Calculations with PBE+D3(BJ) in the unnamed code were run to find the share of N replaced by P that brings the formation energy of AlBN2 (Imm2) to -0.2508 eV/atom, within 0.0090 eV/atom. For this search, the permitted settings are 0, 25, 62.5, 75 and 100 % and no others.

The first run, at 25 %, gives -0.6503 eV/atom.

Since the value is too low and the direction is not yet known, a second run follows at 75 %, giving -0.2546 eV/atom.

That is close enough to -0.2508 eV/atom, so the search stops after two runs.